# Tuning the lattice parameter a of Sb4Te5Se (Cm) through the pressure

Sought is the pressure at which Sb4Te5Se (Cm) has a lattice parameter a of 14.49 Å (within 0.03 Å). Calculations with PET-OMat-S+D3(BJ) in UPET 0.3.1 are used for this. No settings other than 0, 2, 4 and 8 GPa are accessible for the runs.

A first run at 0 GPa gives 15.07 Å.

It is known that pressure usually shortens the lattice parameters. With the current value too high, the search was therefore moved to 2 GPa, which gave 14.98 Å.

The direction was right, but the step was too short. A run further on, at 4 GPa, gives 14.79 Å.

Linear estimation from the last two runs points to about 7.2 GPa, so 8 GPa is used as the nearest setting. This yields 14.50 Å.

The target of 14.49 Å is reached within the tolerance. No further settings were tried.